Among 10 crystals of space group Pm-3m, we look for one whose elastic constant C44 equals 99 GPa to within 3 GPa. The elastic constant C44 is calculated with PBEsol in Quantum ESPRESSO 7.5, one candidate after another. Earlier calculations provide the mean nearest-neighbour distance for each of the candidates, and we collect these values in the table that follows.

\begin{tabular}{lr}
\hline
candidate & mean nearest-neighbour distance (Å) \\
\hline
Mg3CdO4 & 2.199 \\
Co3PbN & 2.092 \\
Ca3PF3 & 2.614 \\
Mg3GaP & 2.621 \\
Ca3PbO & 2.598 \\
Mg3GaN & 2.306 \\
Sc3AlN4 & 2.194 \\
Sc3InO & 2.378 \\
Mg3GaAs & 2.691 \\
Sr3SbN & 2.778 \\
\hline
\end{tabular}

For crystals of space group Pm-3m, earlier results suggest that the mean nearest-neighbour distance and the elastic constant C44 tend to move in opposite directions: a larger mean nearest-neighbour distance mostly comes with a lower elastic constant C44. This helps us choose among the candidates.

The search opens with Mg3GaAs, whose calculated elastic constant C44 is 9 GPa. Since the value is too low, the search turns to a smaller mean nearest-neighbour distance, choosing Mg3CdO4 (2.199 Å). It gives 98 GPa. The result lies close enough to the target of 99 GPa, and this crystal is therefore the one sought.